For Hf2TiN3 (Immm), we search for the biaxial strain in the (010) plane that yields a strain normal to the plane of 1.25 %, allowing a deviation of 0.10 %. Each trial is a calculation with PBEsol in VASP 6.6.1. Runs can be made at -3, -1.5, +1.5 and +3 %, but not at values in between or beyond these.

At +1.5 %, the initial run gives a value of -0.61 %. The result up to this point is too low. It is known that a crystal that is stretched in a plane usually gets thinner across it, so the setting has to be shifted accordingly, and with -1.5 % the calculation gives 0.61 %. A linear estimate from the last two runs places the target at roughly -3.1 %, so the next run is at the nearest available setting, -3 %. It gives 1.19 %. That is within the tolerance around the target of 1.25 %, which brings the search to an end.

The table below lists all of the runs described above, in the order in which they were made.

```
strain (%),normal strain (%)
1.5,-0.61
-1.5,0.61
-3,1.19
```